Problem: at which strain along [111] under uniaxial stress does the density of InP (zinc blende) reach 4.562 g/cm³, within 0.005 g/cm³? Calculations with LAK in VASP answer this. The calculations are restricted to the settings -2, -1, 0, +1 and +2 %.

Starting at 0 % gives 4.537 g/cm³. The value so far is too low. Since stretching a crystal usually lowers its density, the next run uses -2 %. It gives 4.589 g/cm³. A straight line through the last two runs reaches the target at about -1.0 %. The nearest available setting is -1 %, which gives 4.564 g/cm³. The result lies within the tolerance, and the search stops here, after three runs.